# Search among crystals that contain hafnium for a crystal with a prescribed effective hole mass

The search concerned 9 crystals that contain hafnium. An effective hole mass of 0.62 mₑ, with a tolerance of 0.05 mₑ, was to be found, and the candidates were calculated one at a time at the r2SCAN level with VASP 6.6.1. The minimum direct gap of each candidate is known from earlier calculations and is listed below.

| candidate | minimum direct gap (eV) |
|---|---|
| Hf3TiO8 (I-42m) | 3.98 |
| HfSnS4 (Cm) | 0.97 |
| Hf3Si3N8 (P31c) | 2.98 |
| Hf2SiSnO8 (Cmm2) | 3.66 |
| Zr3HfS8 (P1) | 1.34 |
| Hf5GeN8 (R-3m) | 1.26 |
| HfCdMoO6 (P312) | 2.71 |
| ZrHf3O8 (P2/m) | 4.28 |
| HfTi3O8 (Cm) | 3.00 |

The selection is guided by earlier results for crystals that contain hafnium, in which a larger minimum direct gap mostly went with a larger effective hole mass.

Hf3TiO8 was calculated first, yielding an effective hole mass of 1.63 mₑ.

Since the last result was too high, a candidate with a smaller minimum direct gap was taken. For HfCdMoO6 (2.71 eV), 1.17 mₑ was obtained.

Drawing a straight line through the previous two results pointed to a minimum direct gap of about 1.19 eV. Among those left, Hf5GeN8 (1.26 eV) was closest. Its result was 0.63 mₑ.

This crystal meets the tolerance and is recorded as the result of the search, which required three runs.